### Search for a prescribed minimum direct gap among crystals of space group R3m

This search identifies, among 12 crystals of space group R3m, a crystal whose minimum direct gap equals 1.783 eV within 0.100 eV, calculating one candidate at a time (PBE, CP2K 2026.2). Geometries come from an earlier relaxation with PBEsol. Known values of mean atomic mass for all candidates are given below.

```
candidate,mean atomic mass (u)
HfSi3O8,32.56
ZnCdSe2,83.93
HfTiPb2O6,73.68
Si6SnC7,26.52
MgAlInO4,32.87
Al2AsP,39.96
Al4InAs3P2,50.95
Sc2In2BN5,40.04
BaCaTi2O6,36.91
LaTa3Pb3O12,78.70
Al2O3,20.39
Mg4Zn4Se3S5,47.25
```

Guided by earlier results, in which crystals of space group R3m with a higher mean atomic mass mostly show a smaller minimum direct gap, the search proceeds accordingly.

1. First, Si6SnC7 is calculated: 2.409 eV.
2. Too high. A higher mean atomic mass is needed, so BaCaTi2O6 (mean atomic mass 36.91 u) is calculated, giving 2.338 eV.
3. The result exceeds the target. Next is Al4InAs3P2, with a higher mean atomic mass of 50.95 u, which yields 1.208 eV.
4. Joining the last two results by a straight line gives a mean atomic mass of about 43.81 u for the target. Mg4Zn4Se3S5, with 47.25 u, is nearest and gives 1.799 eV.

This is the crystal sought, found after four runs.